The aim was to find the share of Hf replaced by Zr at which the lattice parameter a of Hf3TiS8 (single layer) reached 6.258 Å, within 0.003 Å. This was answered with SevenNet-0 calculations in SevenNet. Runs were possible only at the following settings: 0, 33.3, 66.7 and 100 %.

The first run, at 33.3 %, gave 6.245 Å.

The value was too low. With only one run, the direction was unknown, so a second run followed at 100 %, giving 6.276 Å.

A straight line through the last two runs reached the target at about 61 %. The nearest setting available, 66.7 %, gave 6.259 Å.

This was within the tolerance, and the search ended after three runs.